For AlCuS2 (I-42d), the biaxial strain in the (110) plane was sought at which the volume per atom equals 18.71 Å³ to within 0.07 Å³, using the unnamed plane-wave code with r2SCAN. Of all conceivable settings, runs are possible only at -3, -1.5, 0, +1.5 and +3 %.

The first run, at 0 %, gave 18.36 Å³. Because stretching a crystal usually gives it more volume, a result that is too low indicates on which side the next setting lies. +1.5 % was therefore run, giving 18.70 Å³. With this result inside the tolerance, the search was concluded after two runs.